Determination of the pressure that yields a prescribed change in volume per atom in NbO2 (rutile)

A sequence of runs with r2SCAN in VASP 6.6.1 is carried out to identify the pressure at which the change in volume per atom of NbO2 (rutile) equals -3.094 % within 0.200 %. The settings considered here are restricted to 3, 6, 9 and 12 GPa.

Starting at 3 GPa, the calculation gives -1.144 %.

Since the result at the outermost setting already exceeded the target, only settings on one side were left. The calculation was then repeated with 9 GPa, which gave -3.222 %.

The target is thus reached within the tolerance, and the search was completed after two runs.

By interpolation between the runs, the target of exactly -3.094 % is placed at about 8.63 GPa.